The question addressed by these LDA calculations in the unnamed code is at which biaxial strain in the plane normal to [001] the pressure of Ga2O3 (corundum) equals 10.76 GPa, within a tolerance of 0.40 GPa. Only the settings -3, -2.25, -1.5 and -0.75 % were available for the runs.

Starting from -1.5 %, the first result is 5.13 GPa. At this point the result is too low. It is known that stretching a crystal lowers the pressure in it. This points the search toward -2.25 %, where the value is 7.86 GPa. According to a straight line through the previous two runs, the target lies at about -3.05 %. At -3 %, the setting closest to this, the calculation gives 10.68 GPa. This meets the target of 10.76 GPa within the tolerance, so the search stops after three runs.